This study searches 11 crystals of two elements for a maximum atomic spin moment of 1.863 μB within 0.100 μB. Each candidate is evaluated in turn with PBEsol as implemented in FLEUR.

The candidates are listed below together with their density of states near the Fermi level, as obtained in earlier calculations.

```
candidate,DOS within 0.2 eV of the Fermi level (states/eV per atom)
FePd (NiAs type),0.763
MnFe (R-3m),1.635
MnBi (NiAs type),0.484
VSe (NiAs type),0.967
CoNi4 (C2/m),1.285
Fe3Rh (Fm-3m),0.666
Co3Rh (R-3m),1.300
MnAs (P6_3/mmc),0.969
Co2Mo (cubic Laves),1.674
Co2Pd (P-3m1),0.837
MnFe4 (I4/mmm),1.028
```

In the case of crystals of two elements, earlier work shows that a higher density of states near the Fermi level is largely associated with a smaller maximum atomic spin moment, and the search is steered accordingly.

The search starts with MnFe, yielding 0.000 μB. The result is below the target, so VSe, with a lower density of states near the Fermi level of 0.967 states/eV per atom, is calculated next and gives 1.702 μB. With the value too low, a lower density of states near the Fermi level is sought, and Co2Pd (0.837 states/eV per atom) is selected. It returns 1.812 μB. The target is reproduced within the tolerance, and this crystal is accordingly selected.